We want the shear strain between [110] and [001] at which BaLiF3 (cubic perovskite) has a band gap of 9.834 eV. A deviation of up to 0.006 eV is acceptable. The calculations use G0W0@PBE in VASP. The geometries come from an earlier relaxation with PBEsol. Runs are available only at 0, +1.5, +3 and +4.5 %.

At 0 %, the first run yields 9.877 eV.

The first run used an extreme setting. Its value is too high. Only settings on one side remain. The next run uses +1.5 %. It gives 9.837 eV.

The result is close enough to 9.834 eV. The search is complete after two runs.